We want the share of Si replaced by Sn at which Si5GeN8 (Pm) has a band gap of 1.1 eV. A deviation of up to 0.2 eV is acceptable. The calculations use HSE06@PBE in GPAW 26.7.0. Before these calculations, all structures had been relaxed with PBE. Only the settings 0, 20, 60, 80 and 100 % are available for the calculations.

We begin at 80 %. The result is 1.9 eV.
This is too high. One run alone does not tell us which way to go, so we try 100 %. It gives 1.2 eV.
This is within the tolerance. The search ends here.